The task is to find, among 14 crystals of three elements, one with a transverse speed of sound of 2.429 km/s ± 0.100 km/s. Candidates are calculated one by one with rigid-ion Morse in LAMMPS. Earlier calculations provide the volume per atom of every candidate. The table shows them.

<table>
<tr><th>candidate</th><th>structure</th><th>volume per atom (Å³)</th></tr>
<tr><td>TiSi3O8</td><td>P2/m</td><td>8.844</td></tr>
<tr><td>TiSiO4</td><td>Pmma</td><td>19.981</td></tr>
<tr><td>ScAl3O6</td><td>R32</td><td>9.281</td></tr>
<tr><td>CaZrO3</td><td>R-3</td><td>13.919</td></tr>
<tr><td>Ba3Zr2O7</td><td>I4/mmm</td><td>16.105</td></tr>
<tr><td>MgGeO3</td><td>Cm</td><td>10.879</td></tr>
<tr><td>BaSr5O6</td><td>P-62m</td><td>17.770</td></tr>
<tr><td>MnZn5O6</td><td>Cm</td><td>11.963</td></tr>
<tr><td>Ba2ZrO4</td><td>I4/mmm</td><td>17.039</td></tr>
<tr><td>TiSiO4</td><td>P-42_1m</td><td>9.385</td></tr>
<tr><td>SnSiO4</td><td>Fmmm</td><td>23.289</td></tr>
<tr><td>Mg2Zn5O7</td><td>R3m</td><td>11.783</td></tr>
<tr><td>MgCo7O8</td><td>P3m1</td><td>11.988</td></tr>
<tr><td>BaSr2O3</td><td>P-3m1</td><td>18.189</td></tr>
</table>

For crystals of three elements, earlier results link volume per atom and transverse speed of sound. A larger volume per atom usually comes with a lower transverse speed of sound. The next candidate is chosen on this basis.

The first candidate is MgGeO3. Its transverse speed of sound comes out at 3.639 km/s. Since this exceeds the target, the search moves to a larger volume per atom. Ba3Zr2O7 has 16.105 Å³ and gives 3.315 km/s. The value is too high. So the next pick is BaSr2O3, whose volume per atom is larger, at 18.189 Å³. It gives 2.584 km/s. The result lies above the target. Next is TiSiO4 (Pmma), with a larger volume per atom of 19.981 Å³. It gives 4.133 km/s. The result for TiSiO4 (Pmma) moved away from the target, against the rule of thumb. So the volume per atom is not all that counts. The search goes on. To bring the result down, the next candidate is SnSiO4, whose volume per atom of 23.289 Å³ is larger. It gives 2.523 km/s. This is the crystal that was sought. The search ends.